Setting the strain along [100] under uniaxial stress to reach a chosen density in TiVSi2Ge2 (F222)

This section looks at the density of TiVSi2Ge2 (F222). We look for the strain along [100] under uniaxial stress where it equals 6.00 g/cm³, within 0.01 g/cm³. All runs use PET-OMAD-S in UPET. Only the following settings are possible for the runs: -1.6, -0.8, 0, +0.8 and +1.6 %.

We start at 0 %. The result is 5.94 g/cm³.

The value so far is too low. We know that stretching a crystal usually lowers its density. So the next run used -0.8 %. It gave 5.97 g/cm³.

We draw a straight line through the last two results. It meets the target at about -1.60 %. So we run at -1.6 %, the closest available setting, and get 6.00 g/cm³.

This meets the target. The setting is -1.6 %, and the value is 6.00 g/cm³. The search took three runs.

The next table shows every run in the order it was done.

\begin{tabular}{lr}
\hline
strain (\%) & density (g/cm³) \\
\hline
0 & 5.94 \\
-0.8 & 5.97 \\
-1.6 & 6.00 \\
\hline
\end{tabular}